The search covers 9 single layers that contain selenium and seeks a minimum direct gap of 1.768 eV, within 0.040 eV. Each step is one LDA calculation in the unnamed code. Known mean nearest-neighbour distances of the candidates, from earlier calculations:

| candidate | mean nearest-neighbour distance (Å) |
|---|---|
| GaInSeS | 2.4662 |
| BiSbSe3 | 2.8250 |
| WSe2 | 2.5074 |
| P2Te2Se | 2.6695 |
| Pt3Se4S2 | 2.4231 |
| MoSeS | 2.4209 |
| Sb4Te4SeS | 2.8042 |
| Sc3BiTe5Se | 2.7787 |
| Bi2Te2Se | 3.0134 |

Earlier results for single layers that contain selenium show that those with a larger mean nearest-neighbour distance mostly have a smaller minimum direct gap. This guides the choice.

The first candidate is Sc3BiTe5Se. Its minimum direct gap comes out as 0.618 eV. The result is below the target. A smaller mean nearest-neighbour distance is needed, so MoSeS (2.4209 Å) comes next and gives 1.755 eV. That is the crystal we were looking for, found after two runs.